For BaSe (rock salt), we search for the biaxial strain in the (001) plane that brings the strain normal to the plane to -0.39 %. A result within 0.09 % counts as a match. The method is SevenNet-0+D3(BJ), and the program is SevenNet 0.13.0. Only the following settings are possible for the runs: -2, -1, +1 and +2 %.

The first run is at -1 %. It gives 0.43 %. It is known that a crystal that is stretched in a plane usually gets thinner across it. The current value is too high, so the next setting was +1 %. This run gave -0.42 %. That is close enough to the target of -0.39 %. The search stops here. An interpolation between the runs puts the exact value of -0.39 % at about +0.93 %.